We want to find, among 17 crystals that contain magnesium, a crystal with a formation energy of -0.891 eV/atom, allowing 0.100 eV/atom either way. The formation energy is calculated for one candidate after another with SevenNet-l3i5 in SevenNet 0.13.0.

Here is the mean nearest-neighbour distance for each candidate, as found in earlier calculations.

| candidate | structure | mean nearest-neighbour distance (Å) |
|---|---|---|
| MgHfO3 | Cm | 2.052 |
| MgHgSe2 | R3m | 2.644 |
| Mg2ZnO3 | C2/m | 2.128 |
| MgZn2O3 | C2 | 1.995 |
| Mg5ZnSi2O10 | C2/m | 1.813 |
| Mg8SeS7 | P3m1 | 2.475 |
| Sr2MgTeO6 | Fm-3m | 2.130 |
| Mg3Zn5O8 | P3m1 | 1.999 |
| Mg2ZnSiO5 | Cmme | 1.816 |
| MgZn7Se8 | Pm | 2.492 |
| Mg2SeS | P6_3mc | 2.501 |
| Mg14SiBi | Amm2 | 3.091 |
| Ba3MgZn2B3O9F3 | R3 | 1.772 |
| MgCd2Se3 | P6_3mc | 2.649 |
| MgTaInC | P-6m2 | 2.428 |
| MgZnSe2 | P3m1 | 2.525 |
| Mg10AlAs | Amm2 | 3.059 |

For crystals that contain magnesium, earlier results suggest that a larger mean nearest-neighbour distance usually goes with a higher formation energy. This helps us decide which candidate to try. The first candidate is Mg8SeS7, and its formation energy comes out as -1.396 eV/atom. Since the value falls short, we look for a larger mean nearest-neighbour distance. MgCd2Se3 has 2.649 Å, and its result is -0.826 eV/atom. This crystal matches the target closely enough, and the search is complete.